Using r2SCAN in VASP, we calculate the volume per atom of 12 crystals of space group Cmcm one by one until one reaches 13.3 Å³, within 1.0 Å³.

The table below lists each candidate with its mean atomic mass, which is known in advance.

\begin{tabular}{lr}
\hline
candidate & mean atomic mass (u) \\
\hline
SrPdS2O & 55 \\
Pt3SiGe & 137 \\
YAg & 98 \\
CsInSe & 109 \\
MnSeO4 & 33 \\
TiNi & 53 \\
CsSnI3 & 126 \\
CaHf2O5 & 60 \\
SrPtS2O & 73 \\
InI & 121 \\
AgPbI3 & 139 \\
SrNiS2O & 45 \\
\hline
\end{tabular}

Within crystals of space group Cmcm, the volume per atom has mostly been larger where the mean atomic mass is higher, according to earlier results. This rule, limited to crystals of space group Cmcm, steers the choice of candidates.

The first candidate is SrPdS2O, with a volume per atom of 18.7 Å³.

Because this is too high, we try MnSeO4, which has a lower mean atomic mass (33 u), and obtain 13.1 Å³.

With this result the search is complete, and this is the crystal that was looked for.